Setting the biaxial strain in the (001) plane for a target volume per atom in TiPtSi2 (Pmn2_1)

For TiPtSi2 (Pmn2_1), the goal is a volume per atom of 14.490 Å³, with a tolerance of 0.020 Å³. The setting to vary is the biaxial strain in the (001) plane, and each run is a PBE calculation in VASP 6.6.1. The available runs cover -1.5, -0.75, 0, +0.75 and +1.5 % and nothing in between.

The search opens at 0 %, where the result is 14.613 Å³.

The value so far is too high. Since stretching a crystal usually gives it more volume, the next setting to try is -0.75 %, which gives 14.500 Å³. This result falls inside the tolerance, and the search stops here.